Finding the right biaxial strain in the (001) plane for a chosen maximum zone-centre phonon frequency without LO shift in SiO2 (rutile)

At which biaxial strain in the (001) plane does the maximum zone-centre phonon frequency without LO shift of SiO2 (rutile) reach 1140.1 cm⁻¹, give or take 3.0 cm⁻¹? Calculations with BKS in LAMMPS can answer that. The choice is limited to the settings that can actually be calculated, namely 0, +0.8, +1.6 and +2.4 %.

We start at 0 % and get 1165.4 cm⁻¹. The opening run sat at one end of the range of settings, and its value was too high. With only one direction left to explore, we move to +0.8 %, which produces 1148.5 cm⁻¹. That step went the right way but not far enough, so the next run is at +1.6 %, further on. It gives 1132.6 cm⁻¹. The search ends without a match. Settings +0.8 % and +1.6 % sit next to each other and bracket the target of 1140.1 cm⁻¹, but both results miss it by more than the tolerance. Of the two, +1.6 % comes closer, with 1132.6 cm⁻¹. Drawing a straight line between them puts the target at roughly +1.22 %.